At which biaxial strain in the (10-10) plane does SiO2 (P6_222) reach a strain normal to the plane of −1.3 %, within 0.2 %? We settle this with rigid-ion Morse calculations done in LAMMPS 22 Jul 2025. We can run the calculation at -2.4, -1.2, +1.2 and +2.4 %, but not at settings between these values.

At −2.4 %, the starting point, the result is 2.4 %. Our current value was too high. Physics helps here: a crystal that is stretched in a plane usually gets thinner across it. That fixes the side of the next setting, +1.2 %, and the run there gave −1.2 %. That result falls inside the tolerance, and the search ends after two runs.